This search looks for the strain along [11-20] under uniaxial stress that brings the uniaxial stress of GaInAsN (R3m) to -1.6 GPa within 0.1 GPa. All runs use PBEsol in VASP 6.6.1. Only the settings -3, -1.5, +1.5 and +3 % were available for the runs.

The first run, at +3 %, gives 1.2 GPa. With the value too high, the choice of the next setting follows from the fact that more stretching needs more tensile stress. It is +1.5 %, with a result of 0.7 GPa. Since the value moved toward the target without reaching it, the setting is pushed on to -3 %. The result is -1.6 GPa. With this value inside the tolerance, the search stops after three runs.

Below, the runs are collected in the order in which they were performed.

\begin{tabular}{lr}
\hline
strain (\%) & uniaxial stress (GPa) \\
\hline
3 & 1.2 \\
1.5 & 0.7 \\
-3 & -1.6 \\
\hline
\end{tabular}